Which of 9 crystals that contain antimony has a band gap of 3.7 eV, within 0.1 eV? To answer this, candidates are calculated one after another with r2SCAN in the unnamed plane-wave code. The table below lists the formation energy of every candidate, taken from earlier calculations.

```
candidate    structure  formation energy (eV/atom)
NbAl2SbO8           Cm                     −2.6354
K2GeSnSb2         P3m1                     −0.3694
NaAu4Sb2          R-3m                     −0.1294
SnSb              Pmna                      0.1515
Zn3Sb2P4         P-43m                      0.1831
Al4SbAs3            Cm                     −0.5087
Sr3Si2Sb4         C2/c                     −0.7539
Ga4SbAsP2        I-42m                     −0.3898
NaCa2Sb3O10     P4/mmm                     −1.9309
```

Earlier results for crystals that contain antimony show that those with a higher formation energy mostly have a smaller band gap. This was used to guide the choice of the next candidate. Ga4SbAsP2 is calculated first, with a result of 1.0 eV. The result is below the target, so we choose a crystal with a lower formation energy, namely NbAl2SbO8 (−2.6354 eV/atom). It gives 3.8 eV. This crystal is therefore the one the search was looking for.